I want to know at which biaxial strain in the (10-10) plane the volume per atom of Ru (hcp) reaches 13.60 Å³, within 0.03 Å³. I answer this with PBEsol calculations in VASP. The available runs cover -1.5, -0.75, 0, +0.75 and +1.5 % and nothing in between.

I start at +0.75 % and get 13.45 Å³.

At this point the value was too low, and it is known that stretching a crystal usually gives it more volume. Following that, I tried +1.5 %, which gave 13.59 Å³.

This lies close enough to the target of 13.60 Å³, and I stopped after two runs.